Worked exercise: setting the mean nearest-neighbour distance of Zn4CdS5 (R3m) through the biaxial strain in the (10-10) plane

Using PBE in SIESTA 5.4.2, we searched for the biaxial strain in the (10-10) plane at which the mean nearest-neighbour distance of Zn4CdS5 (R3m) equalled 2.351 Å within 0.002 Å. The available settings were -2.4, -1.2, 0, +1.2 and +2.4 %, and no calculations were made between or beyond them.

At +2.4 %, the first calculation gave 2.387 Å.

The result so far was too high. Since stretching a crystal usually moves its atoms apart, the next run used +1.2 %, which gave 2.376 Å.

Drawing a straight line through the last two results, we estimated the target at about −1.5 %. We ran at −1.2 %, the nearest available setting, and obtained 2.351 Å.

With the result inside the tolerance around the target of 2.351 Å, the search finished after three runs.